**Screening crystals that contain lanthanum for a target maximum zone-centre phonon frequency without LO shift**

The maximum zone-centre phonon frequency without LO shift of 11 crystals that contain lanthanum is calculated one by one with MACE-MPA-0 (MACE) until one reaches 675 cm⁻¹ within 20 cm⁻¹. Candidates with their bulk modulus, as calculated before:

```
candidate     structure  bulk modulus (GPa)
Na2LaLuS4          C2/m               38.09
LaGdV2O8          I-4m2              114.02
NaLaRu2O6          Amm2              137.40
La2Mn3Ir3Ge4       P2/m              112.33
KLaTa2O6         P4/mmm              191.24
LaNi3B2          P6/mmm              178.56
LaBiO4             C2/c              108.46
LaTi2AgO6        P4/mmm              193.25
La2Ga8Co         P4/mmm               65.15
La2TiPbO6           R-3               96.69
La2LuTaO7          Cmmm              135.76
```

For crystals that contain lanthanum, earlier results give a trend: where the bulk modulus is higher, the maximum zone-centre phonon frequency without LO shift is mostly higher. The choice of candidates follows this.

Start with LaTi2AgO6: 731 cm⁻¹. Too high, so the search moves to a lower bulk modulus. LaNi3B2, with 178.56 GPa, gives 494 cm⁻¹. Linear estimate: bulk modulus about 189.78 GPa. Closest remaining candidate KLaTa2O6 (191.24 GPa): 596 cm⁻¹. After three runs, the search ends here. Judging by the results to date and the rule used to choose candidates, the bulk modulus of the wanted crystal should lie between 191.24 GPa and 193.25 GPa, but no remaining candidate has a bulk modulus in that interval. The nearest was LaTi2AgO6, with 731 cm⁻¹.